Using PBE+D3(BJ) in VASP, we calculate the volume per atom of 10 crystals that contain sulfur one by one until we find a value within 0.400 Å³ of 18.412 Å³. The table below gives the known mean atomic mass of each candidate.

| candidate | mean atomic mass (u) |
|---|---|
| Ta2ReMoS8 (Cm) | 75.0 |
| Ga8Te3Se3S2 (P3m1) | 77.6 |
| Bi4Sb4Te6SeS5 (Pm) | 116.4 |
| Bi4Se3S3 (C2/m) | 116.9 |
| TaWS4 (Pmma) | 82.2 |
| HfW3Se4S4 (P-6m2) | 97.8 |
| TaGaSe2S2 (Pm) | 78.8 |
| W3MoSe4S4 (P3m1) | 91.0 |
| Sn2Se3S (C2/m) | 84.4 |
| NbW2MoS8 (P-6m2) | 67.8 |

For crystals that contain sulfur, previous results indicate that the volume per atom mostly rises with the mean atomic mass: a higher mean atomic mass tends to mean a larger volume per atom. The choice of candidate follows this trend. The calculation for Bi4Se3S3, our first candidate, returns 26.869 Å³. Since the value is too high, the next choice is TaWS4, whose mean atomic mass of 82.2 u is lower. It yields 18.119 Å³. This crystal falls within the tolerance of the target, so the search ends with it.